**Picking one of the crystals that contain fluorine by its Debye temperature**

We go through 11 crystals that contain fluorine one at a time, computing the Debye temperature with SevenNet-l3i5+D3(BJ) in SevenNet, until one lands within 9.0 K of 428.1 K. Earlier calculations give the mean nearest-neighbour distance for each candidate, listed in the table below.

```
candidate   structure  mean nearest-neighbour distance (Å)
Li2TaOF5         P3_1                                1.934
MgZnF4         I4_1md                                2.009
LiCd5O3F5         R3m                                2.155
Na5Cl4F        I4/mmm                                2.561
BaHgAsF        P4/nmm                                2.753
BaSrCl2F2        Imma                                2.739
Li2SbOF5         P3_1                                1.935
Mg3ZnF8          Immm                                2.000
Na2InH4O4F     P4/nmm                                1.366
BaSr3Cl4F4       I4mm                                2.712
MgZn3F8          Immm                                2.018
```

The choice follows a trend from earlier results: in crystals that contain fluorine, the mean nearest-neighbour distance and Debye temperature mostly move in opposite directions, so a larger mean nearest-neighbour distance points to a lower Debye temperature. We start with MgZnF4 and get 473.4 K. Too high. We pick LiCd5O3F5 with a larger mean nearest-neighbour distance of 2.155 Å and obtain 252.9 K. From the last two results, a straight line places the target at a mean nearest-neighbour distance of about 2.039 Å. MgZn3F8, with 2.018 Å, lies closest and yields 420.2 K. This is the crystal we want, and the search ends.